## Selection among crystals that contain lead by effective electron mass

The aim is to identify, among 9 crystals that contain lead, a crystal whose effective electron mass is 0.365 mₑ within 0.030 mₑ. Candidates are calculated sequentially with mBJ, using VASP. Structural relaxation preceded the calculations and was carried out with r2SCAN+rVV10. Earlier calculations give the following values of band gap for the candidates.

| candidate | structure | band gap (eV) |
|---|---|---|
| NbPb2BiO6 | Pmm2 | 2.23 |
| PbS | Cmcm | 1.63 |
| CdPbSe2 | Cm | 0.74 |
| Sn5PbO8 | P-1 | 1.46 |
| HgPbSe2 | Cm | 1.12 |
| Pb3O4 | P2_1/c | 2.50 |
| MgPbSe2 | Cm | 1.18 |
| SnPb2O4 | P1 | 2.43 |
| ZnPbSe2 | Cm | 1.16 |

The selection relies on a trend seen in earlier results for crystals that contain lead: a larger band gap mostly accompanies a larger effective electron mass.

The first candidate is NbPb2BiO6, with a calculated effective electron mass of 1.766 mₑ.

The result is too high. The next candidate therefore has a smaller band gap: HgPbSe2, at 1.12 eV, which gives 0.476 mₑ.

As the result lies above the target, CdPbSe2 is chosen next for its smaller band gap of 0.74 eV. It yields 0.386 mₑ.

With this result the target of 0.365 mₑ is met within the tolerance, and the search among the crystals ends here.